# Screening crystals of space group P4/mmm that contain iodine for a given elastic constant C13

Question: which of 12 crystals of space group P4/mmm that contain iodine reaches an elastic constant C13 of 19.3 GPa, within 0.5 GPa? Candidates are taken one by one and calculated with PET-MAD-S 1.6 in UPET 0.3.1. The table below collects the formation energy for every candidate, as found in earlier calculations.

```
candidate	formation energy (eV/atom)
Tl2IBr	-0.98
CaAg2IN	-0.33
CsSnI2Br	-1.29
Cs2AuSbI6	-1.01
NaCuI2	-0.76
Cs2LiAlI6	-1.38
CsGeI2Br	-1.16
NaCuICl	-1.02
CsGeI2F	-1.49
Cs2GeSnI6	-1.13
Cd2SbI	-0.22
CsGeI2Cl	-1.20
```

The choice is guided by a trend seen earlier for crystals of space group P4/mmm that contain iodine. Those with a higher formation energy mostly show a higher elastic constant C13.

1. Candidate 1 is Cs2GeSnI6. The calculation gives 6.2 GPa.
2. The value falls short, so the next choice is NaCuI2, with a higher formation energy of -0.76 eV/atom. It comes out at 19.4 GPa.

This crystal is the one that was looked for, so the search stops here.